In this example we ask at which biaxial strain in the (100) plane the volume per atom of ZrTaNb4N6 (C2/m) reaches 10.87 Å³, within 0.02 Å³. We answer the question with calculations using r2SCAN in VASP. The calculations can be carried out only at the following settings: -1, 0, +1 and +2 %.

We begin at 0 % and obtain 10.98 Å³.

The value so far is too high. We know that stretching a crystal usually gives it more volume, so the next setting to try is -1 %. It gives 10.87 Å³. This is within the tolerance of the target, so the search ends here after two runs.